Screening of crystals of three elements by maximum zone-centre phonon frequency without LO shift

Target for this search: a maximum zone-centre phonon frequency without LO shift of 831.9 cm⁻¹, within 20.0 cm⁻¹, among 9 crystals of three elements. The candidates are calculated one by one with PBEsol in the unnamed code. The candidates and their volume per atom, as obtained in earlier calculations, are as follows.

```
candidate          volume per atom (Å³)
Cu2AgSn (Cmcm)                    15.32
GaFe2Co (F-43m)                   11.19
MoSi3C4 (P3m1)                    10.90
TaVB2 (P-6m2)                     13.09
Al2CuIr (Heusler)                 13.26
Al3GaO6 (R-3)                      9.34
Cu4AgSn (F-43m)                   13.92
TaCu3S4 (P-43m)                   20.04
Sc3InN4 (R-3m)                    11.50
```

For crystals of three elements, previous results indicate that the maximum zone-centre phonon frequency without LO shift is mostly lower when the volume per atom is larger. This is used to order the candidates. For TaCu3S4, the first candidate, the calculation gave 414.9 cm⁻¹. Too low. Following the rule of thumb, Cu4AgSn was chosen next for its smaller volume per atom of 13.92 Å³, and it gave 318.6 cm⁻¹. The rule of thumb did not hold for Cu4AgSn, whose result lies further from the target. The volume per atom alone is not decisive, so the search proceeds. As the value is too low, the search moved to a smaller volume per atom, choosing MoSi3C4 (10.90 Å³). The calculation gave 831.2 cm⁻¹. The result matches the target of 831.9 cm⁻¹, so this is the crystal that was looked for. The search took three runs.